## Reaching a target band gap for ZrTiO4 (I-4m2) by adjusting the biaxial strain in the (001) plane

In this example we search for a value of the biaxial strain in the (001) plane. At that value, the band gap of ZrTiO4 (I-4m2) should be 2.12 eV, give or take 0.01 eV. We use PBE in VASP for every run. Only the following settings can be chosen for a run: -1, 0, +1 and +2 %.

At 0 %, the first calculation yields 2.19 eV. The result is above the target. We do not yet know the direction to move. We try +2 % and get 2.05 eV. A linear estimate from the last two runs points to about +1.0 %. We cannot use that exact value. The closest setting is +1 %, and it gives 2.12 eV. The result is close enough to the target of 2.12 eV. We can stop the search now.